The aim is a volume per atom of 20.681 Å³ for Si3Ge (Pmn2_1), within 0.070 Å³. The biaxial strain in the (010) plane required is searched for with Tersoff in LAMMPS. No settings other than -1.5, 0, +1.5 and +3 % were considered in the runs.

The first calculation, at +3 %, results in 21.515 Å³.

So far the value is too high. 0 % is tried next, since stretching a crystal usually gives it more volume. It gives 20.640 Å³. This result lies within the tolerance, so no further runs are made.